Pressure needed to reach a target density in VSi2 (P6_222)

Using r2SCAN in the unnamed code, we determine at which pressure the density of VSi2 (P6_222) comes to 5.14 g/cm³, within 0.02 g/cm³. For this question, results exist at 0, 4.2, 9 and 18 GPa only.

Run one is made at 0 GPa. It gives 4.75 g/cm³.
The value so far is too low. Since pressure raises the density, the next setting to try is 4.2 GPa, which gives 4.85 g/cm³.
A straight line through the last two runs reaches the target at about 16.4 GPa. The nearest available setting is 18 GPa, which gives 5.14 g/cm³.
Since this lies within the tolerance, the search is finished.